I want to find which of 13 crystals that contain tungsten has a density of states near the Fermi level of 1.03 states/eV per atom, within 0.03 states/eV per atom. I calculate the density of states near the Fermi level for one candidate at a time with PW91 in Elk 10.4.9. All geometries come from an earlier relaxation with PBEsol.

For each candidate I already have the mean atomic mass:

```
candidate  structure  mean atomic mass (u)
ZrAl6W        P4/mmm                  54.6
Ta3W          P4/mmm                 181.7
NbW             Cmmm                 138.4
HfWC2         P4/mmm                  96.6
TiAl6W        P4/mmm                  49.2
Nb2WCN2         P3m1                  68.3
Re3W          P4/mmm                 185.6
Nb3W          P4/mmm                 115.6
WMo3          P4/mmm                 117.9
NbW             R-3m                 138.4
IrW             Pmma                 188.0
WB              Cmcm                  97.3
WMoN2          P-3m1                  77.0
```

Previous results for crystals that contain tungsten link a higher mean atomic mass with a higher density of states near the Fermi level in most cases, and I choose the next candidate with that in mind. Starting with TiAl6W, I get a density of states near the Fermi level of 0.33 states/eV per atom. Too low. I moved to Ta3W, whose mean atomic mass is higher (181.7 u), and got 1.04 states/eV per atom. Good enough: this crystal meets the target, and it took two runs.